## Target density among crystals with the rock-salt structure

Here I try to find, out of 9 crystals with the rock-salt structure, one whose density is 5.1 g/cm³ within 0.2 g/cm³. Each candidate is calculated separately with PBE0 in VASP. Each candidate's mean atomic mass is known beforehand and appears below.

```
candidate  mean atomic mass (u)
PbSe                     143.09
MgO                       20.15
KBr                       59.50
SnO                       67.35
CdS                       72.23
InPd                     110.62
KI                        83.00
GaAs                      72.32
MoSe                      87.46
```

In earlier results for crystals with the rock-salt structure, the density mostly rises with the mean atomic mass, so a higher mean atomic mass points to a higher density. I picked candidates on that basis.

For InPd, the first candidate, I get 9.3 g/cm³. Too high, so next comes KBr with a lower mean atomic mass of 59.50 u, giving 2.7 g/cm³. A linear estimate gives a mean atomic mass of about 78.09 u. The nearest remaining candidate is KI with 83.00 u, and its result is 3.0 g/cm³. Too low, so next comes MoSe with a higher mean atomic mass of 87.46 u, giving 8.5 g/cm³. The search ends here with no match. Judging by what I have computed and by the rule I followed, the mean atomic mass should lie between 83.00 u and 87.46 u. Among the candidates I have not yet tried, none lies there. Of all the crystals I did compute, KI came closest, with 3.0 g/cm³.